# Finding a crystal with a chosen minimum direct gap among crystals of space group C2

The question is which of 14 crystals of space group C2 has a minimum direct gap of 1.2 eV, within 0.3 eV. The minimum direct gap is calculated for one candidate at a time with GLLB-SC in GPAW 26.7.0. The crystal structures had been relaxed beforehand with PBE. The table gives the known mean atomic mass for every candidate.

```json
[
  {"candidate": "Hf3GeO8", "mean atomic mass (u)": 61.34},
  {"candidate": "ZnHg2Te3", "mean atomic mass (u)": 141.56},
  {"candidate": "Mg2Cd2P2BrCl", "mean atomic mass (u)": 56.34},
  {"candidate": "YSc2Al2GaN6", "mean atomic mass (u)": 32.21},
  {"candidate": "Al2Cu2SbPCl2", "mean atomic mass (u)": 50.59},
  {"candidate": "CdHg5Te6", "mean atomic mass (u)": 156.75},
  {"candidate": "SiO2", "mean atomic mass (u)": 20.03},
  {"candidate": "ZrSiO4", "mean atomic mass (u)": 30.55},
  {"candidate": "Si2SnO6", "mean atomic mass (u)": 30.10},
  {"candidate": "GaTlTeSe", "mean atomic mass (u)": 120.17},
  {"candidate": "TiSi2O6", "mean atomic mass (u)": 22.23},
  {"candidate": "Ca2WMoO8", "mean atomic mass (u)": 40.66},
  {"candidate": "ZrSi2O6", "mean atomic mass (u)": 27.04},
  {"candidate": "HfSi2O6", "mean atomic mass (u)": 36.74}
]
```

This search draws on earlier results for crystals of space group C2. In those, the minimum direct gap was mostly smaller when the mean atomic mass was higher. The next candidate is chosen accordingly.

1. For Mg2Cd2P2BrCl, the first candidate, the minimum direct gap is 3.6 eV.
2. The target is lower. Hence Hf3GeO8 is tried, whose mean atomic mass is higher at 61.34 u. Its value is 8.8 eV.
3. The step to Hf3GeO8 went the wrong way. The rule of thumb does not always hold. The mean atomic mass is one factor among others. With the result too high, the search turns to a higher mean atomic mass. CdHg5Te6, with 156.75 u, gives 1.1 eV.

The crystal matches the target within the tolerance. No further candidates are needed.